The aim of this experiment is to find the thickness of a film with (11-20) faces at which NbVN2 (P3m1) has a surface energy of 1.70 J/m², with a tolerance of 0.01 J/m². The runs use PBEsol in VASP 6.6.1. We can perform runs at 4.6, 6.1, 7.7 and 9.2 Å, but at no other settings.

The first run, at 6.1 Å, gives 1.65 J/m². A second run at 4.6 Å is needed, as the value is too low and one point alone cannot show which way to go. It yields 1.55 J/m². The value moved away from the target. We therefore go to the other side, to 9.2 Å, and obtain 1.69 J/m². The deviation from the target is now within the tolerance. The search therefore ends after three runs.